The question is which of 12 crystals that contain oxygen comes within 0.200 g/cm³ of a density of 2.373 g/cm³. Calculations with revPBE+D3 in SIESTA check one candidate at a time. Already known for each candidate is the mean atomic mass, listed here:

| candidate | structure | mean atomic mass (u) |
|---|---|---|
| MgZnO2 | R3m | 30.4 |
| Sr2CaO3 | P-3m1 | 43.9 |
| AlGa3O6 | Cm | 33.2 |
| Na2CO3 | C2/m | 17.7 |
| GeSnO4 | I4_1md | 42.6 |
| La2O3 | P-3m1 | 65.2 |
| Al2O3 | C2/m | 20.4 |
| MgZnSi2O6 | R3 | 24.2 |
| GeO2 | rutile | 34.9 |
| Al3GaO6 | Cm | 24.7 |
| Mg6ZnCdO8 | Cmmm | 28.2 |
| Li2CO3 | P6_3/m | 12.3 |

In crystals that contain oxygen, a higher mean atomic mass usually comes with a higher density, according to earlier results. The search relies on this.

For AlGa3O6, the first candidate, the calculation gives 5.264 g/cm³.

That is too high, so the next candidate has a lower mean atomic mass: Li2CO3, at 12.3 u. It gives 2.273 g/cm³.

This crystal is the one the search looks for, and the search ends after two runs.